Using VASP with PBEsol, several runs were made to find the biaxial strain in the (001) plane at which SrZrZn4Sb4 (P2/m) has a density of 6.416 g/cm³, allowing a difference of 0.006 g/cm³. It should be kept in mind that runs are possible only at -1.5, 0, +1.5 and +3 %.

At +3 %, the first calculation gives 6.284 g/cm³. Because stretching a crystal usually lowers its density, and the value at this point is too low, it makes sense to move to 0 %. This run gave 6.370 g/cm³.

The last two results suggest, using a straight line, that the target lies at about −1.6 %. The run at −1.5 %, the nearest available setting, gives 6.412 g/cm³. With this value inside the tolerance, the search is finished.